Using PBEsol in Quantum ESPRESSO, we searched for the pressure giving a lattice parameter c of 5.3695 Å for NiSi (Pnma), to within 0.0070 Å. Only the settings 0, 2.5, 5 and 10 GPa were accessible to the calculations.

Starting at 0 GPa, we obtained 5.5048 Å. The result so far was too high. It is known that pressure usually shortens the lattice parameters, so 2.5 GPa was chosen next and gave 5.4684 Å. Following a straight line through the previous two runs to about 9.3 GPa, we ran at the nearest setting, 10 GPa, and obtained 5.3743 Å. That met the target. The final setting was 10 GPa, giving 5.3743 Å, after three runs.